For LiNbO3 (C2/m), we look for the biaxial strain in the (010) plane that brings the band gap to 3.611 eV, allowing a tolerance of 0.004 eV. Each run is a calculation with PBE in VASP. It is worth stating the constraint explicitly: the only settings available for runs are -2.25, -1.5, -0.75 and 0 %.

We begin at 0 % and obtain 3.630 eV. With the first run at one end of the range and its value too high, there is only one direction left to search. -0.75 % comes next and yields 3.611 eV. With this the target of 3.611 eV is reached within the tolerance, and the search ends after two runs.